WP (WC type): surface energy as controlled by thickness of a film with (11-20) faces

Using MACE-MPA-0 in MACE 0.3.16, the thickness of a film with (11-20) faces was adjusted from run to run to bring the surface energy of WP (WC type) to 2.206 J/m², within 0.004 J/m². The available settings are limited to 4.8, 6.4, 8 and 9.6 Å.

Run 1 is at 8 Å and gives 2.185 J/m². As the result falls short of the target and one run cannot indicate the way to go, a further calculation is done at 6.4 Å, with a result of 2.161 J/m². That moved away from the target. Going the other way, to 9.6 Å, yields 2.203 J/m². The result falls within the tolerance, which completes the search.